The question here is at which thickness of a film with (110) faces the electron affinity of ZnSe (zinc blende) reaches 3.621 eV, within 0.010 eV. We answer it with r2SCAN calculations in GPAW. The available settings are limited to 6, 8, 10 and 12 Å.

Starting at 8 Å, the result is 3.555 eV.

Since the value is too low and one run shows no direction, we add a run at 12 Å. It comes out at 3.696 eV.

The results at 8 Å and 12 Å enclose the target, so 10 Å comes next. It yields 3.624 eV.

This is close enough to the target, and no further runs are needed.